## The biaxial strain in the (010) plane at which Zr5HfN6 (C2/m) reaches a chosen volume per atom

For Zr5HfN6 (C2/m), the volume per atom is to be brought to 11.605 Å³, within 0.020 Å³, by choosing the biaxial strain in the (010) plane. Calculations with PBEsol in VASP at different settings settle the question. Here the available settings are -0.75, 0, +0.75 and +1.5 %, and results exist for no others.

At 0 %, the first run gives a value of 11.729 Å³.
As the value we have is too high, we use the fact that stretching a crystal usually gives it more volume to decide where to go next. This points to -0.75 %, for which the calculation gives 11.618 Å³.
This meets the target of 11.605 Å³ within the tolerance, which ends the search.